**Selecting from crystals that contain niobium by density of states near the Fermi level**

This section searches 9 crystals that contain niobium for a density of states near the Fermi level of 0.529 states/eV per atom, within 0.030 states/eV per atom. Each candidate is calculated in turn with LDA in Elk. The structures used here come from an earlier relaxation with PBE+D3(BJ).

Each candidate appears below with its known mean atomic mass.

```
candidate	structure	mean atomic mass (u)
NbMo2Se3S3	P3m1	68.66
NbWS4	P-6m2	67.50
HfNbSnS6	P3m1	64.72
NbPI	P3m1	83.59
NbWSe2S2	P-6m2	83.13
NbSeS	P-3m1	67.98
NbSbCl	R3m	83.37
NbS2	CdI2 type	52.34
Nb2Te3Se	P3m1	107.93
```

The choice of candidates is guided by earlier results. For crystals that contain niobium, those with a higher mean atomic mass mostly have a higher density of states near the Fermi level.

NbWSe2S2 is calculated first. It gives 0.484 states/eV per atom.

This result is too low. A crystal with a higher mean atomic mass is therefore next. This is NbPI, with a mean atomic mass of 83.59 u. It gives 1.003 states/eV per atom.

This is above the target. The next crystal is NbSbCl, whose mean atomic mass of 83.37 u is lower. It gives 0.516 states/eV per atom.

The result matches the target of 0.529 states/eV per atom within the tolerance. The search ends with this crystal.